The question was at which thickness of a film with (001) faces the band gap of LiH (rock salt) reaches 2.26 eV, to within 0.02 eV. I've tried to answer it with PBEsol+D3(BJ) calculations in GPAW. I should mention that the crystal structures were relaxed beforehand with r2SCAN, not with the method used here. We can run at 4, 10.1, 16.1 and 22.1 Å, but not at anything in between or beyond those.

Starting at 22.1 Å, I obtained 2.12 eV.
The first run used a setting at one end of the range, and its result was too low. That leaves only the settings on one side, so I tried 16.1 Å next, which gave 2.21 eV.
The change was in the right direction, only too small. The next run, further on at 10.1 Å, gave 2.27 eV.
That falls within the tolerance, so no further runs were needed.

In case it's useful, here is the full set of runs, in the order they were done.

| thickness (Å) | band gap (eV) |
|---|---|
| 22.1 | 2.12 |
| 16.1 | 2.21 |
| 10.1 | 2.27 |